The volume per atom of crystals of space group Cm and the search for a target value

Among 11 crystals of space group Cm, we search for one with a volume per atom of 23.9 Å³ within 0.5 Å³, calculating each candidate separately with r2SCAN+D3(BJ)-ATM in the unnamed code. The mean atomic mass is already known for each candidate and is listed in the table below.

```
candidate,mean atomic mass (u)
Sn4Se5S3,80.49
Ga2SiGeO7,32.01
Mg2Zn3CdO6,37.76
ZrHf3Se3S5,85.33
AlIn2N3,49.77
TaNbAl2O8,37.98
Al7AsP6,32.12
AlB5AsN5,18.83
In2SiGeO7,40.21
Al2SiGeO7,24.24
Ga4Se3S,68.48
```

The next candidate was chosen using a trend from earlier results for crystals of space group Cm: a higher mean atomic mass mostly goes with a larger volume per atom. TaNbAl2O8 is calculated first, with a result of 11.7 Å³. This is too low, so a crystal with a higher mean atomic mass is next: ZrHf3Se3S5, whose mean atomic mass is 85.33 u. It gives 23.8 Å³. This crystal meets the target within the tolerance, which ended the search after two runs.